For SiGe (zinc blende), the thickness of a hydrogen-capped film with (110) faces is sought at which the electron affinity equals 3.339 eV within 0.030 eV. All runs use revPBE in Quantum ESPRESSO. Structural relaxation preceded these calculations and was done with PBEsol. Calculations are available only at the following settings: 3.9, 5.9, 7.9 and 9.8 Å.

The search begins at 3.9 Å, with a result of 2.719 eV. Too low a value at the very first setting, which lies at one end of the range, leaves settings on one side only. Of these, 7.9 Å is tried next and gives 3.234 eV.

The last step went the right way but not far enough, so the next run goes further, to 9.8 Å. It gives 3.329 eV. Here the result is close enough to 3.339 eV to fall within the tolerance, which ends the search.